Calculations with mBJ in VASP are used to find, among 10 crystals of space group I-42m, one whose band gap is 0.9 eV within 0.1 eV. Candidates are taken one at a time. Each structure had first been relaxed with HSE06.

The mean atomic mass of each candidate is already known and is listed below.

| candidate | mean atomic mass (u) |
|---|---|
| Mg2ScCuS4 | 36 |
| GaCd2AuS4 | 77 |
| Zn2GaAgS4 | 55 |
| GaInCu2S4 | 55 |
| MgAg2SnSe4 | 84 |
| Ag2HgSiTe4 | 119 |
| ZnAl2Se4 | 62 |
| GaCd2AgS4 | 66 |
| Zr3TiO8 | 37 |
| Cu2HgSiTe4 | 108 |

For crystals of space group I-42m, previous results indicate that the mean atomic mass and the band gap tend to move in opposite directions, a higher mean atomic mass mostly accompanying a smaller band gap. The next candidate is chosen with this in mind.

1. First, Zr3TiO8 is calculated, giving a band gap of 4.4 eV.
2. This is too high, so the next candidate has a higher mean atomic mass: Ag2HgSiTe4, with 119 u. It gives 0.5 eV.
3. A linear estimate from the last two results places the target at a mean atomic mass of about 111 u. The nearest remaining candidate is Cu2HgSiTe4, at 108 u, which yields 0.5 eV.
4. That falls short, so the next candidate is MgAg2SnSe4, with a lower mean atomic mass of 84 u. The calculation gives 1.0 eV.

Being within the tolerance, this crystal satisfies the search, and no further candidates are examined.